Runs with PET-OMat-S in UPET are to find the biaxial strain in the (0001) plane at which the mean nearest-neighbour distance of Na2CO3 (P6_3/mmc) is 1.690 Å, within 0.001 Å. Settings other than -1.5, -1, -0.5 and 0 % cannot be run.

Run 1, at 0 %, gives 1.701 Å. Because stretching a crystal usually moves its atoms apart and the current value is too high, -0.5 % is tried next. It gives 1.697 Å. A straight line through the last two runs reaches the target near -1.38 %. The nearest available setting is -1.5 %, which gives 1.690 Å. This is within tolerance, and the search ends after three runs.